At which biaxial strain in the (0001) plane does the density of MgGeN2 (R3m) come to 4.07 g/cm³, within 0.01 g/cm³? We answer this with PBE calculations in Quantum ESPRESSO. Calculations are available only at -2, -1, 0, +1 and +2 %.

At 0 %, the first calculation yields 4.21 g/cm³. The value so far is too high. Since stretching a crystal usually lowers its density, the next run used +1 %, which gave 4.14 g/cm³. From the last two runs, a linear estimate puts the target at about +2.0 %. The closest available setting is +2 %, which gives 4.07 g/cm³. With this, the search for 4.07 g/cm³ is complete after three runs.

The runs described above are listed below in the order in which they were made.

| strain (%) | density (g/cm³) |
|---|---|
| 0 | 4.21 |
| 1 | 4.14 |
| 2 | 4.07 |